Selecting from crystals that contain manganese by degree of spin polarisation near the Fermi level

This search goes through 11 crystals that contain manganese, calculating the degree of spin polarisation near the Fermi level of each in turn with RPBE in GPAW 26.7.0, until one reaches 87 % within 4 %. Prior to these calculations, PBEsol was used to relax the structures. For guidance, the known mean atomic mass of each candidate appears in the following table.

| candidate | mean atomic mass (u) |
|---|---|
| MnNiSeS (Pmc2_1) | 56 |
| MnNiPdPt (Pmmm) | 104 |
| MnCoS (half-Heusler) | 49 |
| Mn3Ge (Pm-3n) | 59 |
| Cs2MnAgF6 (Fm-3m) | 54 |
| MnSe (NiAs type) | 67 |
| BaYMn2O5 (P4/mmm) | 46 |
| MnCoO3 (R-3) | 32 |
| Mn3SnC (Pm-3m) | 59 |
| Mn3Rh3Sn2 (P4mm) | 89 |
| MnReS4 (P2/m) | 62 |

Earlier results for crystals that contain manganese show that those with a higher mean atomic mass mostly have a lower degree of spin polarisation near the Fermi level. This guides the choice.

For MnCoS, the first candidate, the degree of spin polarisation near the Fermi level is 100 %. That is too high, so a crystal with a higher mean atomic mass is next: MnNiSeS, whose mean atomic mass is 56 u. It gives 85 %. With a result matching 87 %, this crystal is the one looked for. It took two runs.